Which of 11 crystals that contain magnesium has a maximum zone-centre phonon frequency without LO shift of 377.42 cm⁻¹, within 20.00 cm⁻¹? The maximum zone-centre phonon frequency without LO shift is calculated for one candidate at a time with PBEsol in the unnamed plane-wave code. Earlier calculations provide the bulk modulus for every candidate. These values are collected below.

```
candidate           bulk modulus (GPa)
MgGeS3 (R-3)                        77
Mg4VO5 (I4/m)                      166
MgZnCdO3 (Cm)                      121
MgHg4S5 (I-4m2)                     59
KMg2GaS4 (I-42m)                    41
Mg2TaN3 (C2/m)                     194
Mg2GaAgS4 (I-42m)                   64
MgCdSi2P4 (I-4)                     79
MgCd5Te4Se2 (P3m1)                  43
Mg2SiGeO6 (R3)                     187
MgSnPbBr6 (P312)                    33
```

Earlier results for crystals that contain magnesium show a tendency for the maximum zone-centre phonon frequency without LO shift to be higher when the bulk modulus is higher. This is used to guide the selection.

The first candidate is MgHg4S5, with a maximum zone-centre phonon frequency without LO shift of 342.67 cm⁻¹. This is too low, so a crystal with a higher bulk modulus comes next: MgGeS3, whose bulk modulus is 77 GPa. It gives 365.48 cm⁻¹. This crystal matches the target of 377.42 cm⁻¹ within the tolerance and is the one that was looked for.